For CsLiZnF4 (P4/mmm), the effective hole mass depends on the pressure. The aim is an effective hole mass of 1.68 mₑ, within 0.03 mₑ. We calculate it with mBJ in VASP. The geometries were not relaxed with the same method. They had been relaxed with r2SCAN in advance. Runs are possible at 0, 2, 4, 6 and 8 GPa, and at no other setting.

At 4 GPa, the starting point, the value is 1.87 mₑ.

The value is too high, but one run gives no direction. A further run at 6 GPa is needed. It yields 1.79 mₑ.

A straight line through the two latest results suggests about 8.8 GPa. Since 8 GPa is the nearest setting, we run there. It gives 1.67 mₑ.

The result is close enough to 1.68 mₑ. The search is complete after three runs.